Setting the share of Sc replaced by Ga to obtain a given formation energy for Sc2O3 (R-3)

Calculations with PBEsol in Quantum ESPRESSO locate the share of Sc replaced by Ga at which the formation energy of Sc2O3 (R-3) comes to -2.9145 eV/atom, accepting a deviation of 0.0900 eV/atom. We compute this quantity only at 0, 25, 50, 75 and 100 %.

The first run, at 100 %, gives -1.8701 eV/atom. The search starts at one end of the range, where the value turns out too high. The remaining settings all lie on one side, and the run with 50 % returns -2.6894 eV/atom. A straight line through the last two runs reaches the target at about 36 %. The nearest available setting, 25 %, gives -3.1289 eV/atom. The neighbouring settings 25 % and 50 % bracket the target of -2.9145 eV/atom, yet both results lie outside the tolerance. Setting 25 % comes closest at -3.1289 eV/atom. Linear interpolation between the two places the target near 37 %.

The table below lists all runs described above in the order in which we performed them.

```
share replaced (%)	formation energy (eV/atom)
100	-1.8701
50	-2.6894
25	-3.1289
```